Matching a target minimum direct gap in InP (wurtzite) through the thickness of a film with (10-10) faces

To find the thickness of a film with (10-10) faces at which the minimum direct gap of InP (wurtzite) comes to 1.43 eV (within 0.05 eV), I ran HSE06@PBE calculations in GPAW 26.7.0. All calculations start from structures already relaxed with PBE. Keep in mind that calculations could only be done for 3.6, 7.3, 10.9 and 14.6 Å.

I began at 10.9 Å and got 1.56 eV. That is too high, and one run doesn't show which way to go, so the second run is at 7.3 Å. It gives 1.76 eV. Wrong direction. Going to the other side, at 14.6 Å, gives 1.44 eV. That is within tolerance of the target, so the search stops here.